# Search among crystals that contain magnesium for a target band gap

Calculations with revTPSS in VASP 6.6.1 were made, one candidate at a time, to find which of 11 crystals that contain magnesium had a band gap of 1.72 eV within 0.20 eV. Relaxation of the structures had been done with PBE, ahead of the calculations listed here. The table below lists the known mean atomic mass of each candidate.

```
candidate,structure,mean atomic mass (u)
Mg4AgBi2Sb3,Pm,99
CaMgSi2O6,C2/c,22
Mg4SiGe,P4/mmm,33
Mg3ZnO4,Pm-3m,25
Ba2Li2Mg2O5,P-3m1,38
MgTiO3,C2/m,24
Ca2Li2Mg2O5,P-3m1,20
NaLaMgMoO6,F-43m,38
MgCd2O3,P3m1,50
Mg3ZnO4,Cmmm,25
Sr2Li2Mg2O5,P-3m1,29
```

Among crystals that contain magnesium, earlier results had shown that the band gap was mostly smaller where the mean atomic mass was higher. The candidates were picked with this in mind.

The search began with Mg4AgBi2Sb3, which gave 0.00 eV. The value was below the target. A lower mean atomic mass was needed, and Ba2Li2Mg2O5, at 38 u, gave 1.62 eV. That result was within the tolerance, and the search among the crystals ended with this one.